Which of the 10 crystals of space group Cmmm has a band gap of 0.6 eV, within 0.1 eV? We calculate the band gap of one candidate after another with HSE06 in VASP 6.6.1. The crystal structures had been relaxed beforehand with a different method, r2SCAN. The following list gives the known mean atomic mass for all candidates.

| candidate | mean atomic mass (u) |
|---|---|
| Ta2O5 | 63 |
| HfTiS4 | 59 |
| NbMo | 94 |
| VMo | 73 |
| Ca3ZnO4 | 31 |
| Y3InN4 | 55 |
| TaMo | 138 |
| ScSbO4 | 38 |
| Sc2AlInN4 | 36 |
| Hg6Te5Se | 160 |

Within crystals of space group Cmmm, those with a higher mean atomic mass have in earlier results mostly shown a smaller band gap, so the mean atomic mass serves as a guide when choosing among the candidates.

For the first candidate, ScSbO4, the calculation gives 3.4 eV. The value is too high. A higher mean atomic mass should help, so we take NbMo, whose mean atomic mass is 94 u, and obtain 0.0 eV. A straight line through the last two results puts the target at a mean atomic mass of about 84 u. Of the candidates left, VMo comes nearest with 73 u, and it gives 0.0 eV. That is too low, so the next candidate should have a lower mean atomic mass: HfTiS4, with 59 u, which gives 0.7 eV. We have therefore found the crystal in question and can stop here.